Searching films with (11-20) faces that contain oxygen for a given electron affinity

There are 15 candidates, all films with (11-20) faces that contain oxygen. The goal is an electron affinity of 3.18 eV, with a tolerance of 0.10 eV. Calculations use r2SCAN in the unnamed plane-wave code, one crystal at a time. Before these calculations, each structure was relaxed with PBEsol. Earlier calculations supply the band gap for each candidate. The table below gives them.

| candidate | crystal structure | film | band gap (eV) |
|---|---|---|---|
| AlBiO3(11-20) | R3c | 8.0 Å | 2.522 |
| ScZnInO4(11-20) | R3m | 8.5 Å | 2.394 |
| NaCoO2(11-20) | R-3m | 7.2 Å | 0.383 |
| CdSnO3(11-20) | R-3 | 8.2 Å | 1.709 |
| Zn3CdO4(11-20) | P3m1 | 8.2 Å | 1.333 |
| LaLuY2O6(11-20) | P3m1 | 3.7 Å | 3.279 |
| In2AgAuO4(11-20) | P-6m2 | 4.9 Å | 0.271 |
| Mg3ZnO4(11-20) | R-3m | 7.5 Å | 1.872 |
| ScZnAlO4(11-20) | R3m | 6.4 Å | 3.746 |
| ZnGeO3(11-20) | R-3 | 7.5 Å | 2.553 |
| InCuO2(11-20) | R3m | 3.4 Å | 0.971 |
| Cd2H2BrClO2(11-20) | P3m1 | 7.4 Å | 3.436 |
| LaCoO3(11-20) | R-3c | 10.8 Å | 0.310 |
| ScInO3(11-20) | R3c | 10.8 Å | 2.607 |
| YAlO3(11-20) | R-3c | 7.9 Å | 4.645 |

The choice is guided by earlier results for films with (11-20) faces that contain oxygen. There, a larger band gap usually means a smaller electron affinity. The first candidate is LaLuY2O6(11-20). Its electron affinity comes out at 1.39 eV. The result is too low. Next is Zn3CdO4(11-20), with a smaller band gap (1.333 eV). It gives 4.70 eV. A straight line through the last two results puts the target at a band gap of about 2.227 eV. Of the remaining candidates, ScZnInO4(11-20) comes nearest, at 2.394 eV. It gives 3.17 eV. This is the crystal sought. The search ends after three runs.